**Finding a crystal with a given minimum direct gap among crystals of four elements**

We have 13 crystals of four elements. We look for one with a minimum direct gap of 0.631 eV, within 0.080 eV. Each candidate is calculated separately with TM, using VASP 6.6.1. Each candidate's mean nearest-neighbour distance is known from earlier calculations and is shown in the table.

| candidate | structure | mean nearest-neighbour distance (Å) |
|---|---|---|
| Ga3CuAs2Se2 | P-4m2 | 2.42 |
| SrTiGaIr | F-43m | 2.85 |
| Hf2SiSnO8 | Immm | 1.91 |
| SiGe2SnO8 | Immm | 1.85 |
| Ga2CuPS2 | I-4m2 | 2.30 |
| Zn2GaCuS4 | I-42m | 2.30 |
| MgZrInIr | F-43m | 2.84 |
| Ca2ZrTiO6 | P4/mmm | 2.12 |
| ZrTiPb2O6 | P4/mmm | 2.15 |
| Sc2AlInN4 | Cmmm | 2.17 |
| TiZnGaIr | F-43m | 2.65 |
| SrSc2ZrO6 | P4/mmm | 2.14 |
| Cd5HgTe4Se2 | P3m1 | 2.74 |

What do earlier results tell us? For crystals of four elements, the minimum direct gap is mostly smaller when the mean nearest-neighbour distance is larger. We pick candidates with this in mind.

For Cd5HgTe4Se2, the first candidate, we get 0.268 eV. Too low. We move to a smaller mean nearest-neighbour distance and choose TiZnGaIr (2.65 Å). This gives 0.678 eV. This crystal is the one we were looking for.